Looking through crystals that contain indium for a given minimum optical phonon frequency

Which of 11 crystals that contain indium has a minimum optical phonon frequency of 61.72 cm⁻¹, within 4.00 cm⁻¹? To find out, the minimum optical phonon frequency is calculated with SevenNet-l3i5 in SevenNet for one candidate at a time.

Earlier calculations provide the bulk modulus of every candidate. These values are collected in the following table.

| candidate | bulk modulus (GPa) |
|---|---|
| AlIn5Sb2As4 (Pmm2) | 46.9 |
| AlGa3In2N6 (P3m1) | 152.8 |
| Ga3In2N5 (C2) | 152.3 |
| Al3GaIn2Sb3As3 (Cm) | 50.6 |
| AlGaInN3 (I4mm) | 172.6 |
| In2AsP (Pm) | 52.0 |
| In2SiSnO7 (Cm) | 106.3 |
| AlInHgTe2Se2 (C2) | 25.3 |
| AlGa4InP6 (P3m1) | 68.7 |
| Sc4InN5 (C2/m) | 189.8 |
| Sc2AlInN4 (P2/m) | 185.0 |

The search is guided by a trend seen in earlier results for crystals that contain indium, namely that those with a higher bulk modulus mostly also have a higher minimum optical phonon frequency.

1. Our first calculation is for AlInHgTe2Se2, and the result is 33.13 cm⁻¹.
2. The result lies below the target, and we therefore turn to a crystal with a higher bulk modulus: AlGa4InP6, whose bulk modulus is 68.7 GPa. It gives 42.99 cm⁻¹.
3. The linear estimate from the last two results is a bulk modulus of about 151.1 GPa. Among the remaining crystals, Ga3In2N5, with 152.3 GPa, is nearest, and its value is 128.58 cm⁻¹.
4. If the value changed linearly with the bulk modulus, the target would lie at about 87.0 GPa. Of the candidates still open, In2SiSnO7 (106.3 GPa) is the closest, and it gives 78.78 cm⁻¹.

The search ends here without a match. Taken together, the results so far and the rule that guided the search place the wanted crystal at a bulk modulus between 68.7 GPa and 106.3 GPa. However, none of the candidates still untried falls in that interval. The nearest result came from In2SiSnO7, with 78.78 cm⁻¹.